Using PBEsol in Quantum ESPRESSO, we look for the strain along [0001] under uniaxial stress at which Hf2TlC (P6_3/mmc) has a mean nearest-neighbour distance of 2.481 Å, give or take 0.002 Å. Calculations are only available at the following settings: -3, -1.5, 0, +1.5 and +3 %.

To begin with, we calculate at 0 % and get 2.472 Å.

With the value too low at this point, the physics helps: stretching a crystal usually moves its atoms apart. Following that, the next setting is +1.5 %, which gave 2.480 Å.

That is inside the tolerance for a target of 2.481 Å, so we stop after two runs.